In this example we wanted to know at which pressure the transverse speed of sound of AlNi (CsCl type) reached 3.75 km/s, within 0.01 km/s. We answered this with PBEsol calculations in Quantum ESPRESSO. We restricted ourselves to 0, 2.5, 5 and 7.5 GPa, because no calculations could be carried out at any other setting.

Our first run was at 0 GPa. It gave 3.58 km/s. We had started at one end of the range, and the result there was already too low. Because no setting lay further out on that side, the search could only continue in the other direction. The next run used 5 GPa and returned 3.70 km/s. We drew a straight line through the last two results. It crossed the target at about 7.1 GPa, so we ran the nearest available setting, 7.5 GPa, and got 3.75 km/s. This was within the tolerance, so the search stopped here.